The task: find, among 11 crystals of three elements, a crystal whose maximum zone-centre phonon frequency without LO shift is 282 cm⁻¹ within 20 cm⁻¹. We run PET-MAD-S 1.6 in UPET, one candidate at a time.

For each candidate, the volume per atom is already known from earlier calculations, as listed here.

```
candidate  structure  volume per atom (Å³)
Ti2CO2         I-4m2                  12.7
TiNbSi2         Immm                  15.1
ZrVSi2        P2_1/m                  15.3
LiAg5Sn2          Pm                  18.5
In2SbP        Pmn2_1                  29.9
Cd5Se4S         Immm                  22.4
MgCdSe2         P3m1                  27.5
GaIn2Sb3       I-4m2                  32.9
Hf2SiN4        I-42d                  12.2
Nb6AlIn         Pm-3                  18.2
AlCuO2      P6_3/mmc                   9.9
```

Among crystals of three elements, a larger volume per atom has mostly gone with a lower maximum zone-centre phonon frequency without LO shift in earlier results. That guides which candidate we try.

1. Starting with Ti2CO2, we get 757 cm⁻¹.
2. Above the target, so a larger volume per atom is next: MgCdSe2 with 27.5 Å³. Result: 279 cm⁻¹.

The search stops with this crystal, since it is the one we were looking for.